Matching a wanted volume per atom across crystals with the half-Heusler structure

The task is to find, among 10 crystals with the half-Heusler structure, a crystal whose volume per atom is 16.497 Å³ within 0.300 Å³. Each candidate is calculated in turn with rSCAN, using GPAW.

The table below lists the mean atomic mass of every candidate, known beforehand.

```
candidate	mean atomic mass (u)
TiNiSn	75
HfSeO	91
ZrSeO	62
TaIrGe	149
LuCdSn	135
ZnAlAu	96
LuAuSn	164
TiSeO	48
VFeSb	76
VFeBi	105
```

Among crystals with the half-Heusler structure, a higher mean atomic mass mostly goes with a larger volume per atom, as earlier results show. The search uses this to pick candidates.

The calculation for ZnAlAu, the first candidate, gives 18.173 Å³.

Above the target: the next choice is VFeSb, with a lower mean atomic mass of 76 u, giving 15.858 Å³.

This is too low, so the next candidate has a higher mean atomic mass: HfSeO, at 91 u. It gives 17.271 Å³.

Outcome of the search: no crystal found. The guiding rule, applied to the data collected, narrows the mean atomic mass of the wanted crystal to the range from 76 u to 91 u. No candidate left untried has a mean atomic mass inside it. Closest so far: VFeSb, at 15.858 Å³.